The aim is to find which of 8 crystals of space group Pmm2 has a band gap of 4.426 eV, within 0.100 eV, calculating one candidate at a time with PBE0 in VASP. These results rest on structures relaxed earlier with PBE. The mean atomic mass is already known for each candidate and is listed below.

| candidate | mean atomic mass (u) |
|---|---|
| ScAl2InN4 | 33.7 |
| SrTi2PbO6 | 48.7 |
| CaTi2PbO6 | 43.9 |
| CdPbTeSe | 131.5 |
| BaPbPI | 125.6 |
| Al2In2SbAsP2 | 67.8 |
| BaTi2PbO6 | 53.6 |
| CsBiTeSe | 137.1 |

For crystals of space group Pmm2, earlier results indicate that band gap mostly falls where mean atomic mass is higher. The search uses this to pick candidates. A first calculation on CsBiTeSe yields 1.034 eV. The value lies below the target. A candidate with a lower mean atomic mass is needed. BaTi2PbO6, at 53.6 u, gives 4.302 eV. Joining the last two results by a straight line gives a mean atomic mass of about 50.4 u. SrTi2PbO6, with 48.7 u, is nearest among those left and yields 4.581 eV. Closest so far is BaTi2PbO6, at 4.302 eV. Based on the results and the search rule, the wanted mean atomic mass lies between 48.7 u and 53.6 u, but none of the candidates still untried falls there. The search is therefore closed without a match.